The aim here is to find the biaxial strain in the (001) plane at which Si5Ge (I-4m2) has a maximum zone-centre phonon frequency without LO shift of 488 cm⁻¹, within 1 cm⁻¹. The maximum zone-centre phonon frequency without LO shift was calculated with PBE in GPAW. Runs could be performed only at -2.25, -1.5, -0.75 and 0 %.

A first run at −1.5 % gives 498 cm⁻¹. The result is too high, but with only one point the direction of change is unknown. A second run at −2.25 % gives 503 cm⁻¹. Fitting a straight line to the last two points gives an estimate of about 0.00 %. The next run is at the nearest available setting, 0 %, and gives 488 cm⁻¹. This is within the tolerance of the target, and the search ends here.